At which pressure does the lattice parameter c of InN (wurtzite) reach 5.708 Å, within 0.003 Å? We answered this with calculations using PBE+D3(BJ) in VASP. Calculations are available only at 0, 1.5, 3 and 4.5 GPa, so the answer is limited to these settings.

Starting at 0 GPa, we obtain 5.750 Å. The value so far is too high, and since pressure usually shortens the lattice parameters, the next run moved to 1.5 GPa, which gave 5.727 Å. The last two runs, joined by a straight line, suggest roughly 2.7 GPa, and the nearest setting we could use, 3 GPa, yields 5.706 Å. The result falls within the tolerance, so no further runs are needed. In total the search took three runs.